At which biaxial strain in the (0001) plane does the strain normal to the plane of TiTaAl2 (P3m1) reach 1.25 %, within 0.20 %? Calculations with SevenNet-l3i5 in SevenNet answer this. Calculations can be done at -2.4, -1.2, +1.2 and +2.4 % and at no other setting.

A first calculation at +2.4 % yields -2.08 %. It is known that a crystal that is stretched in a plane usually gets thinner across it. With the current value too low, the search continues at +1.2 %, which yields -1.08 %. A straight line through the last two runs reaches the target at about -1.6 %. The nearest setting available is -1.2 %, which gives 1.16 %. This agrees with 1.25 % to within the tolerance, and the search is complete.